### Which strain along [100] under uniaxial stress yields the wanted mean nearest-neighbour distance in NbVO4 (I-4m2)

The goal is the strain along [100] under uniaxial stress at which NbVO4 (I-4m2) has a mean nearest-neighbour distance of 1.9841 Å, to within 0.0010 Å. Each run uses PBE in VASP 6.6.1. Calculations can be done for -2.25, -1.5, -0.75 and 0 % and for no other setting.

The first setting tried is −2.25 %. It yields 1.9683 Å. Current value: too low. Because stretching a crystal usually moves its atoms apart, we move to −1.5 %. Result: 1.9756 Å. A straight line through the last two runs reaches the target near −0.63 %. The nearest available setting is −0.75 %, which gives 1.9818 Å. The value is still short of the target, though moving the right way. The next run, at 0 %, gives 1.9875 Å. No setting meets the target of 1.9841 Å. The neighbouring settings −0.75 % and 0 % bracket it, but neither result is within the tolerance. The closer one is −0.75 %, with 1.9818 Å. A straight line between the two results reaches 1.9841 Å at about −0.45 %.